The biaxial strain in the (0001) plane is sought at which MgZn3O4 (P3m1) has an in-plane stress of 1.166 GPa, within 0.200 GPa, using calculations with PBE in VASP. Runs could be performed at -1, -0.5, +0.5 and +1 % and at no other settings.

Starting at +1 %, the result is 2.012 GPa. Since more stretching needs more tensile stress and the present value is too high, +0.5 % is the natural next setting. It yields 1.028 GPa. With this value inside the tolerance, no further runs are needed. An interpolation between the runs places exactly 1.166 GPa at about +0.570 %.